## Finding the share of Ge replaced by Sn that gives SiGe3O8 (Pmmm) a chosen density

Using MACE-MPA-0+D3(BJ) in MACE 0.3.16, we look for the share of Ge replaced by Sn that brings the density of SiGe3O8 (Pmmm) to 6.29 g/cm³, within 0.03 g/cm³. Runs are available at 0, 33.3, 66.7 and 100 % and at no other setting, so the answer must be one of these.

We begin at 33.3 %, which gives 5.89 g/cm³. We fall short of the target, but one point does not tell us which way to move. A second run at 66.7 % gives 6.15 g/cm³. If we draw a straight line through the last two results, it hits the target near 85 %. At 100 %, the nearest setting, we obtain 6.29 g/cm³. This is within the tolerance, so the search stops here.